This search targets an effective electron mass of 0.37 mₑ (within 0.02 mₑ) among 10 crystals that contain antimony. I calculate candidates one by one with r2SCAN in VASP.

Earlier calculations give the band gap for each candidate, as summarised below.

```
candidate           band gap (eV)
Li2SbAsO6 (R3)                4.0
Al4SbAsP2 (Pm)                0.9
Ga4CdSb4Se (R3m)              0.4
Al5SbAs2P2 (Imm2)             1.2
Cs2AgSbCl6 (Fm-3m)            1.6
BiSbTe2S (Cm)                 0.7
Sr3Sb4 (Fdd2)                 0.5
Ba2LaSbO6 (C2/m)              4.7
Zn2Si2SbAsP2 (P1)             1.1
Ga4InSb4P (I-4)               0.5
```

Earlier results for crystals that contain antimony show that those with a larger band gap mostly have a larger effective electron mass. I use this trend to guide the choice of the next candidate. For the first candidate, Ga4InSb4P, the calculation gives 0.03 mₑ. Too low. A crystal with a larger band gap comes next, namely Ba2LaSbO6 at 4.7 eV, which gives 0.63 mₑ. The result exceeds the target. I therefore choose Cs2AgSbCl6, whose band gap is smaller at 1.6 eV, and obtain 0.36 mₑ. This crystal is the one sought, as its value is close enough to 0.37 mₑ to meet the tolerance.